At which strain along [111] under uniaxial stress does the Fermi velocity of ZrCu (CsCl type) come to 3.04 ×10⁵ m/s, within 0.01 ×10⁵ m/s? This is determined with WC in SIESTA 5.4.2. Calculations are available only at 0, +1.5, +3 and +4.5 %.

A first run at 0 % gives 3.08 ×10⁵ m/s. With the first run at an end of the range and its value too high, the remaining candidates all lie on one side. +3 % comes next and yields 3.01 ×10⁵ m/s. A straight line through the last two runs reaches the target at about +1.7 %. The nearest available setting, +1.5 %, gives 3.04 ×10⁵ m/s. This is within tolerance of the target, and the search ends.